The aim is to find the shear strain between [1-100] and [11-20] at which the product of resistivity and mean free path of Hf (hcp) reaches 12.47 ×10⁻¹⁶ Ω m², to within 0.06 ×10⁻¹⁶ Ω m². This is determined from calculations with PBEsol in the unnamed plane-wave code. Results can only be obtained for 0, +2.25, +4.5 and +6.75 %.

The initial calculation, at +4.5 %, returns 13.13 ×10⁻¹⁶ Ω m².

As the result is too high and the direction is not yet known, a further run is made at +6.75 %. This gives 12.43 ×10⁻¹⁶ Ω m².

This lies within the tolerance, so the search ends here.

An interpolation between the runs puts the point of exactly 12.47 ×10⁻¹⁶ Ω m² at roughly +6.62 %.